**Selection from crystals of space group I-42m that contain lead by lattice parameter a**

Which of 12 crystals of space group I-42m that contain lead has a lattice parameter a of 8.43 Å, within 0.02 Å? Candidates were calculated one at a time with MACE-MPA-0 in MACE.

The table below lists the known mean atomic mass of each candidate.

| candidate | mean atomic mass (u) |
|---|---|
| MnCu2PbS4 | 64.7 |
| TiAl2PbO6 | 40.5 |
| SrHf2PbO6 | 74.8 |
| BeCdPb2As4 | 104.4 |
| SrRu2PbO6 | 59.3 |
| SrCaPb2O6 | 63.8 |
| BaRu2PbO6 | 64.3 |
| CaRu2PbO6 | 54.5 |
| SrNb2PbO6 | 57.7 |
| In4Sn3Pb | 127.8 |
| CaHf2PbO6 | 70.0 |
| ZnBePb2As4 | 98.6 |

Previous results for crystals of space group I-42m that contain lead indicated that the lattice parameter a mostly rose with the mean atomic mass, those with a higher mean atomic mass having a larger lattice parameter a. The search followed this.

SrCaPb2O6 came first and gave a lattice parameter a of 5.88 Å. Since the value fell short of the target, In4Sn3Pb, with its higher mean atomic mass of 127.8 u, was taken next, giving 8.44 Å. Its result matched 8.43 Å within the tolerance, which made it the crystal looked for.